Target: a mean nearest-neighbour distance of 2.4765 Å, within 0.0080 Å, for ZnGeP2 (I-42d). Setting varied: share of P replaced by Sb. Method: PET-OMat-S in UPET. Calculations are available only at 0, 25, 50, 75 and 100 %.

Run one, at 100 %: 2.6715 Å. Starting from an end of the range gave a value that was too high. All remaining settings lie on one side, and 75 % is next. The result is 2.4950 Å. Still short of the target after a step in the right direction. Going on to 25 % gives 2.4049 Å. Since the target falls between the values at 25 % and 75 %, the run at 50 %, between them, comes next and gives 2.4749 Å. That result meets the target of 2.4765 Å within the tolerance. The search stops after four runs.

The complete list of runs, in the sequence they were carried out, is given here.

```
share replaced (%)  mean nearest-neighbour distance (Å)
100                                              2.6715
75                                               2.4950
25                                               2.4049
50                                               2.4749
```